Bulk modulus among crystals of space group Cm that contain phosphorus

Among 14 crystals of space group Cm that contain phosphorus, one is sought whose bulk modulus equals 184 GPa, to within 4 GPa. Candidates are calculated one after another with SevenNet-l3i5, using SevenNet.

Previous calculations have established the formation energy of each candidate, and these values are summarized in the table.

```
candidate,formation energy (eV/atom)
GaIn5As5P,-0.251
Al3InSb2AsP,-0.284
AlGa5PN5,-0.456
GaIn5SbAs4P,-0.217
GaIn5Sb4AsP,-0.156
TaWMoAsP2,-0.534
Ga5InSb3As2P,-0.223
Ga5InSb3P3,-0.228
GaIn5Sb2As3P,-0.206
AlGa4SbAs3P,-0.337
Al3Ga2InP6,-0.496
Al2In4As5P,-0.325
AlGa2In2P5,-0.383
AlGa2In2As4P,-0.337
```

In crystals of space group Cm that contain phosphorus, a higher formation energy has usually been associated with a lower bulk modulus. This observation, limited to crystals of space group Cm that contain phosphorus, guides the order in which candidates are examined.

The first candidate is Ga5InSb3P3, and its bulk modulus comes out at 52 GPa.

Because this value is below the target, the next calculation concerns TaWMoAsP2, whose formation energy is lower, at -0.534 eV/atom. It returns 183 GPa.

The result matches the target of 184 GPa, so this crystal is the one sought, found after two runs.